Calculations with PET-OMat-S in UPET were performed for one candidate at a time, to identify which of 8 crystals that contain gallium has a transverse speed of sound of 2.36 km/s within 0.07 km/s.

For each candidate, the mean nearest-neighbour distance is available from earlier calculations and is given in the following table.

\begin{tabular}{lrr}
\hline
candidate & structure & mean nearest-neighbour distance (Å) \\
\hline
Sc6Al3GaIn2N12 & P-1 & 2.17 \\
Ga5BAs6 & P3m1 & 2.38 \\
GaN & P6\_3/mmc & 1.92 \\
Al2GaIn4B3Sb10 & C2 & 2.50 \\
AlGaNiPd & P4mm & 2.55 \\
Ga5AsN4 & R3m & 2.02 \\
YSc3GaN5 & Cm & 2.20 \\
AlGa10InSb8As4 & P1 & 2.59 \\
\hline
\end{tabular}

Within crystals that contain gallium, earlier results link a larger mean nearest-neighbour distance to a lower transverse speed of sound in most cases. The candidates were chosen on this basis.

First, Sc6Al3GaIn2N12 was calculated. The result is 4.69 km/s. Since the value exceeds the target, AlGa10InSb8As4 was taken next because of its larger mean nearest-neighbour distance of 2.59 Å. The result is 2.38 km/s. With this result within the tolerance, the search is complete. It required two runs.